Out of 10 single layers that contain iodine, we want one whose ionisation energy comes to 6.36 eV, with a tolerance of 0.04 eV. The ionisation energy is computed with PBE in GPAW 26.7.0, one candidate after another. Earlier calculations give the band gap for each of the candidates, as listed below.

```
candidate  band gap (eV)
AsI3                 2.2
BiI3                 2.6
MgCd3I8              2.4
HgI2                 1.5
VIBrO                0.7
BiSbI6               2.3
In2TlI3              2.3
SbI3                 2.2
PI3                  2.0
NiI2                 0.4
```

For single layers that contain iodine, earlier results suggest that the band gap and the ionisation energy rise together: a larger band gap mostly means a higher ionisation energy. The choice of candidate follows this rule.

1. Our first candidate, MgCd3I8, gives an ionisation energy of 6.41 eV.
2. Too high. We pick BiSbI6, whose band gap is smaller at 2.3 eV, and obtain 6.35 eV.

This is the crystal we were looking for, so the search stops here.